The question here: at what thickness of a film with (001) faces does the mean nearest-neighbour distance of SrCaGe (Pnma) reach 3.0892 Å, within 0.0050 Å? We answer it with PBE calculations in GPAW 26.7.0. Only the settings 4.6, 9.2, 13.8 and 18.4 Å can actually be computed here.

At 9.2 Å, the first result is 3.0630 Å.

That is too low, and one run cannot tell us which way to go, so we try 18.4 Å next. It gives 3.1019 Å.

The runs at 9.2 Å and 18.4 Å fall on either side of the target. A run at 13.8 Å, in between, gives 3.0885 Å.

That meets the target, so we stop after three runs.